### Using strain along [001] under uniaxial stress to steer Mn2ZnAl (P4/mmm) toward a chosen mean nearest-neighbour distance

At which strain along [001] under uniaxial stress does the mean nearest-neighbour distance of Mn2ZnAl (P4/mmm) reach 2.614 Å, within 0.001 Å? We answer this with PET-OMat-S calculations in UPET. Only the settings -1.6, -0.8, 0, +0.8 and +1.6 % are available, so the search is limited to these values.

First setting: 0 %. Result: 2.621 Å. The current value is too high. From physics, stretching a crystal usually moves its atoms apart. That points us to -0.8 %, and the run gives 2.614 Å. This meets the target of 2.614 Å within the tolerance. The search is complete.